**Search for a target minimum direct gap among crystals that contain selenium**

This section searches 9 crystals that contain selenium for one whose minimum direct gap is 1.555 eV, within 0.040 eV. Each candidate is calculated separately with HSE06@PBE in GPAW 26.7.0. Before these calculations, the structures had been relaxed with r2SCAN+rVV10. For each candidate, the mean atomic mass is known in advance. The values are:

| candidate | structure | mean atomic mass (u) |
|---|---|---|
| SnPbSe2 | Amm2 | 120.96 |
| Mo2Te3Se | P3m1 | 108.95 |
| Ga2SeS | P-6m2 | 62.62 |
| Ge2TeSe | Pmn2_1 | 87.96 |
| Sn4Te2SeS | Pm | 105.13 |
| B2Se3 | R-3c | 51.71 |
| Sn2TeSe | P2_1/m | 111.00 |
| SnSe | Pnma | 98.84 |
| GeBi3SbSe7 | P3m1 | 114.51 |

Earlier results for crystals that contain selenium show that a higher mean atomic mass mostly goes with a smaller minimum direct gap. This tendency guided the choice of candidates.

The search begins with SnPbSe2, which gives 0.907 eV.

The value falls short of the target. The next candidate therefore has a lower mean atomic mass: Ge2TeSe, at 87.96 u, which gives 0.976 eV.

Since the result is too low, Ga2SeS is chosen next for its lower mean atomic mass of 62.62 u. Its calculated value is 2.000 eV.

Within the set of candidates, the search produced no match. According to the results and the rule governing the search, a mean atomic mass between 62.62 u and 87.96 u would be required. No untried candidate has a value in this interval. The result closest to it was 2.000 eV, for Ga2SeS.